# Crystals that contain antimony: locating a target band gap

Calculations with HLE17 in VASP, done one candidate at a time, are used to find which of 12 crystals that contain antimony has a band gap of 3.89 eV within 0.20 eV. All structures were first relaxed with r2SCAN. The mean atomic mass of each candidate is already known:

```
candidate    structure  mean atomic mass (u)
Al3Sb2As4P        Imm2                 65.51
ScAlSb2O6          R3m                 41.15
MgSb2O6        P-42_1m                 40.42
AlGa2SbAs2        P3m1                 73.01
B2SbAs              Cm                 54.58
Al4SbP3           Amm2                 40.33
AlInSbAs          P3m1                 84.62
AlSbO3             R3m                 39.35
AlGa2In2Sb5        R3m                100.49
ScSbO3             R3m                 42.94
Ga2InSbAs2        P3m1                 87.64
Al2GaSbAs2       I-4m2                 65.88
```

Earlier results for crystals that contain antimony show that those with a higher mean atomic mass mostly have a smaller band gap. This guides the choice among the candidates.

For Al4SbP3, the first candidate, the calculation gives 1.42 eV.

The value is below the target. A candidate with a lower mean atomic mass, AlSbO3 at 39.35 u, gives 3.92 eV.

That value meets the target of 3.89 eV, so this crystal is the one looked for.